## In search of the right pressure: the density of Ta (bcc)

At which pressure does the density of Ta (bcc) reach 17.52 g/cm³, within 0.08 g/cm³? Calculations with PET-OMAD-S in UPET are used to answer this question. Within this study, a crystal can be computed at 0, 5, 10 and 20 GPa only.

Starting at 0 GPa gives a value of 17.01 g/cm³. It is well established that pressure raises the density. As the current result was too low, the setting 10 GPa was the sensible next choice, and it returned 17.91 g/cm³. A linear estimate from the two most recent results points to roughly 5.7 GPa. The closest setting that can be used is 5 GPa, and it yields 17.47 g/cm³. With this result inside the tolerance, the search is complete after three runs.

For reference, all of the runs discussed so far are collected in the following table, in the sequence in which they were made.

| pressure (GPa) | density (g/cm³) |
|---|---|
| 0 | 17.01 |
| 10 | 17.91 |
| 5 | 17.47 |